At which pressure does the lattice parameter c of Li2TaNbO6 (P4/m) attain 3.868 Å, within a tolerance of 0.009 Å? This question is addressed by PBE calculations in VASP 6.6.1. In the present work, only the settings 0, 5, 10 and 20 GPa were accessible to calculation.

The search starts at 0 GPa and returns 3.940 Å. The current value is too high. As pressure usually shortens the lattice parameters, the appropriate next setting is 5 GPa, for which the calculation returned 3.912 Å.

A linear estimate from the last two runs gives about 12.9 GPa. The nearest setting that can be used is 10 GPa, yielding 3.887 Å. Moving further in the same direction, a run at 20 GPa is performed, giving 3.843 Å. The target of 3.868 Å lies between the results for 10 GPa and 20 GPa, which are neighbouring settings, but neither result falls within the tolerance. The closer of the two is 10 GPa, at 3.887 Å. Linear interpolation between them reaches the target at approximately 14.3 GPa.